**The c-axis Drude plasma energy of NbN (NiAs type) as the pressure is varied**

We want to know the pressure for which the c-axis Drude plasma energy of NbN (NiAs type) comes to 3.450 eV within 0.008 eV. Calculations with r2SCAN, carried out in the unnamed code, will tell us. For this task, the runs have been set up at 0, 4, 8 and 12 GPa and at no other settings.

A first run at 8 GPa gives a value of 3.558 eV. That is above the target, but one point is not enough to know in which direction to move. A second run at 4 GPa gives 3.502 eV.

A straight line through the last two runs reaches the target at about 0.3 GPa. The nearest available setting is 0 GPa, and it gives 3.447 eV. This lies within the tolerance of the target, so the search ends here.

Taken together, the calculations above make up the following list of runs, given in chronological order.

```
pressure (GPa),c-axis Drude plasma energy (eV)
8,3.558
4,3.502
0,3.447
```